Among 11 crystals that contain thorium, one with a maximum zone-centre phonon frequency without LO shift of 250.14 cm⁻¹, within 10.00 cm⁻¹, is sought. The maximum zone-centre phonon frequency without LO shift is calculated for one candidate after another with PET-OMat-S in UPET. Earlier calculations give the following values of the volume per atom for the candidates.

| candidate | volume per atom (Å³) |
|---|---|
| ThFe2 (cubic Laves) | 16.7 |
| ThFe2Si2 (I4/mmm) | 15.7 |
| Th2In (I4/mcm) | 30.8 |
| Th2Pd (I4/mcm) | 26.8 |
| ThP (CsCl type) | 22.4 |
| Th2Cu (I4/mcm) | 25.7 |
| ThCu2Si2 (I4/mmm) | 16.7 |
| ThPt2Ge2 (I4/mmm) | 19.4 |
| ThPt2Si2 (I4/mmm) | 18.1 |
| ThInTe (P4/nmm) | 30.1 |
| ThNiPb (P-62m) | 22.8 |

Earlier results for crystals that contain thorium show that a larger volume per atom mostly goes with a lower maximum zone-centre phonon frequency without LO shift. This is used to guide the choice.

1. As the first candidate, ThPt2Si2 is calculated, and its maximum zone-centre phonon frequency without LO shift comes out as 393.49 cm⁻¹.
2. The value lies above the target. The next candidate, Th2Cu, has a larger volume per atom (25.7 Å³) and yields 132.35 cm⁻¹.
3. With a straight line through the last two results, the target is placed at a volume per atom of about 22.3 Å³. Of the candidates left, ThP is nearest, at 22.4 Å³, and the result is 187.71 cm⁻¹.
4. A straight line through the last two results places the target at a volume per atom of about 18.7 Å³. Of the remaining candidates, ThPt2Ge2 comes nearest (19.4 Å³) and gives 248.79 cm⁻¹.

The target value of 250.14 cm⁻¹ is reached with this crystal, after four runs in total.